For Zn5TeSe4 (I-4m2), which biaxial strain in the (100) plane gives a density of 5.041 g/cm³? A result within 0.010 g/cm³ counts. We find out with PBE in VASP 6.6.1. Only a fixed set of settings can be run: -2, -1, 0, +1 and +2 %.

Our first setting is -2 %. It gives 5.304 g/cm³. With the value too high, we look to what we know: stretching a crystal usually lowers its density. This points to -1 %, which gives 5.239 g/cm³. A straight line through the last two points meets the target at roughly +2.0 %. So we try +2 % next. The result is 5.035 g/cm³. That falls within the tolerance. We are done after three runs.